This section asks which of 9 films with (11-20) faces reaches an electron affinity of 3.56 eV, to within 0.03 eV. Candidates are calculated one by one with RPBE in Quantum ESPRESSO. Each crystal structure had first been relaxed using PBEsol.

Earlier calculations give the band gap of every candidate. These values are collected in the table below.

\begin{tabular}{lrrr}
\hline
candidate & crystal structure & film & band gap (eV) \\
\hline
AlSb(11-20) & wurtzite & 6.5 Å & 0.531 \\
AlGaPN(11-20) & P3m1 & 8.6 Å & 1.208 \\
GeTe(11-20) & – & 10 Å, Ge at the surface & 0.532 \\
Zn4CdS5(11-20) & R3m & 7.7 Å & 2.511 \\
Al2O3(11-20) & R-3 & 9.6 Å & 3.785 \\
Ge3Pb2Te5(11-20) & – & 10 Å, Pb at the surface & 0.217 \\
AlGaAsN(11-20) & P3m1 & 7.0 Å & 0.997 \\
InAlSb2(11-20) & P3m1 & 11.2 Å & 0.887 \\
MgZnO2(11-20) & R3m & 9.7 Å & 2.054 \\
\hline
\end{tabular}

The choice of candidates rests on earlier results for films with (11-20) faces. In these, the electron affinity is mostly smaller where the band gap is larger. The search starts with AlSb(11-20), which gives 4.40 eV. Since the result is too high, Al2O3(11-20) is chosen next for its larger band gap of 3.785 eV. It yields 3.38 eV. Being below the target, this calls for a candidate with a smaller band gap. Zn4CdS5(11-20), at 2.511 eV, gives 3.55 eV. The result meets the target of 3.56 eV within the tolerance. This crystal is the one sought, and the search ends after three runs.